For Zn2SiO4 (I-42d), I look for the biaxial strain in the (001) plane that brings the volume per atom to 11.216 Å³, with a tolerance of 0.010 Å³. Each run is a rigid-ion Morse calculation in LAMMPS. For this question, I am limited to -1.5, -0.75, 0, +0.75 and +1.5 %.

My first run is at 0 %. The result is 11.328 Å³. My result is too high at this point. Since stretching a crystal usually gives it more volume, the next setting should be -1.5 %. It gives 11.213 Å³. With this I have reached 11.216 Å³ within the tolerance, after two runs in all. An interpolation between the runs suggests that exactly 11.216 Å³ corresponds to about -1.461 %.